Finding the share of Sc replaced by Al at which ScN (rock salt) reaches the wanted density

The task was to find, by calculation with LDA in GPAW, the share of Sc replaced by Al at which ScN (rock salt) has a density of 4.223 g/cm³ within 0.010 g/cm³. Keep in mind that we can run it at 0, 25, 50, 75 and 100 %, and at no other setting.

I started at 0 %, which gave 4.530 g/cm³. The first run was at one end of the available settings, and its result came out too high. That leaves only the settings on one side, so the next run used 50 %, which gives 4.299 g/cm³.

Going by a straight line through the last two points, the target should be reached near 66 %. The nearest available setting, 75 %, gave 4.223 g/cm³. That meets the target within the tolerance, so there was no need to go further. In all, the search used three runs.